The question is at which biaxial strain in the (0001) plane the volume per atom of Si2Ge2SnC (P3m1) reaches 18.07 Å³, within 0.06 Å³. Calculations with LDA in CP2K 2026.2 answer it. No runs can be made at settings other than -2, -1, 0, +1 and +2 %.

The first setting is 0 %. It yields 18.68 Å³. Status: the value is too high. Known relation: stretching a crystal usually gives it more volume. Next setting: -1 %. Result: 18.38 Å³. The last two results define a straight line. It meets the target near -2.0 %. The next run is at -2 %, the nearest available setting, and gives 18.08 Å³. The target of 18.07 Å³ is met within the tolerance. The search stops here.